Among 10 films that contain titanium, we look for one whose density of states near the Fermi level lies within 0.020 states/eV per atom of 0.760 states/eV per atom. The calculations use Quantum ESPRESSO 7.5 at the LDA level, one candidate at a time. Each candidate's mean nearest-neighbour distance has already been calculated. The values are summarised in the table below.

```
candidate       crystal structure                     film  mean nearest-neighbour distance (Å)
TiMo(010)                    Cmmm                    4.6 Å                                2.600
TiTaWMo(010)                 Cmm2                    9.1 Å                                2.665
TiVCo2Si2(010)             P2_1/m                    3.6 Å                                2.259
ZrTi4N5(110)               I4/mmm                    8.5 Å                                2.023
Ti3Mo2Si5(010)                  –  10 Å, Mo at the surface                                2.601
TiVSi4(010)                  Amm2                    5.1 Å                                2.443
Ti2N(001)                I4_1/amd                   10.9 Å                                2.021
ZrTiN2(10-10)                R-3m                    5.3 Å                                1.973
TiSi2(001)                   Fddd                    8.5 Å                                2.487
TiNiCu(110)                  I4mm                    4.3 Å                                2.330
```

In earlier results for films that contain titanium, crystals whose mean nearest-neighbour distance is larger mostly have a density of states near the Fermi level that is higher as well. This trend steers the search. The first candidate is Ti3Mo2Si5(010), with a calculated density of states near the Fermi level of 0.893 states/eV per atom. The result lies above the target. We therefore move to a smaller mean nearest-neighbour distance and try TiVSi4(010) (2.443 Å), which gives 0.744 states/eV per atom. This is the crystal the search was looking for, so it ends here.